At which strain along [0001] under uniaxial stress does the transverse strain of Zn2SeS (P3m1) come to 0.119 %, within 0.020 %? Calculations with MACE-MPA-0 in MACE are used to answer this. Calculations are available only at the following settings: -1, -0.5, +0.5 and +1 %.

A first calculation at -1 % gives 0.242 %.

The next run uses -0.5 % and gives 0.121 %. This choice follows from the value so far being too high, since a crystal that is stretched in one direction usually shrinks across it. As this falls within the tolerance, the search is complete.